This search goes through 12 crystals of space group Cmcm to find a volume per atom of 14.8 Å³ within 0.3 Å³. The calculations use PBE+U in VASP, one candidate at a time. The table gives the known mean atomic mass for every candidate.

```
candidate,mean atomic mass (u)
NbFeO3,39.3
RbGd2Ag3Te5,123.8
Al4FeO7,23.0
Gd2HfO5,71.6
Y3VPbO8,50.2
CsZrCoF7,41.6
LiZrMnF7,28.6
EuCo6Ge6,72.4
Rb2KFe2O4,42.9
EuPt2PC,117.0
Ti2VO5,28.3
Eu2Zn2Al7Rh3,66.6
```

Among crystals of space group Cmcm, a higher mean atomic mass mostly goes with a larger volume per atom. This is known from earlier results. We use it to choose the next candidate.

1. Starting with NbFeO3, the result is 11.8 Å³.
2. This result is too low, so the next candidate should have a higher mean atomic mass. It is Y3VPbO8, with a mean atomic mass of 50.2 u, and gives 14.6 Å³.

This value is within the tolerance. The search ends with this crystal, after two runs.